Which of the crystals that contain germanium has the target formation energy?

This search covers 12 crystals that contain germanium. The goal is a formation energy of -2.9399 eV/atom within 0.1000 eV/atom, and we calculate candidates one at a time using MACE-MPA-0 in MACE.

The table below lists the mean nearest-neighbour distance for each candidate, taken from earlier calculations.

| candidate | structure | mean nearest-neighbour distance (Å) |
|---|---|---|
| Ge4BiSb3Te10 | Pm | 2.853 |
| SiGe2 | fluorite | 2.670 |
| HfSi2GeO8 | Cmm2 | 1.829 |
| ScTaGe2O6 | Fm-3m | 2.169 |
| Si3Ge5Pb2 | I-4m2 | 2.493 |
| RbKAl2Ge2O8 | P3 | 1.947 |
| Co3PtSi2Ge2 | Amm2 | 2.395 |
| ZrHfSiGeO8 | I-4 | 1.802 |
| Si10GeSn | Cm | 2.383 |
| FeGe | P2_13 | 2.367 |
| W2Si3Ge | Cm | 2.612 |
| Pd5PtSiGe2 | Pm | 2.495 |

Earlier results for crystals that contain germanium show that those with a larger mean nearest-neighbour distance mostly have a higher formation energy, which helps choose where to look next. The search begins with FeGe. Its formation energy is -0.0974 eV/atom. The value lies above the target, and ZrHfSiGeO8, whose mean nearest-neighbour distance of 1.802 Å is smaller, is tried next. The result is -2.9832 eV/atom. That fits the target of -2.9399 eV/atom, so this crystal is the answer.